Dependence of the mean nearest-neighbour distance of W (bcc) on pressure

For W (bcc), the pressure is sought that gives a mean nearest-neighbour distance of 2.741 Å to within 0.002 Å. Each setting is evaluated with PBE+rVV10L in VASP. Runs can be carried out at 0, 4, 8, 12 and 16 GPa, and at no other settings.

For the first run, at 0 GPa, the value obtained is 2.753 Å. It is known that pressure usually brings the atoms closer together. With the current value too high, the search therefore continues at 4 GPa, where the result is 2.741 Å. That value is acceptable, and the search is complete.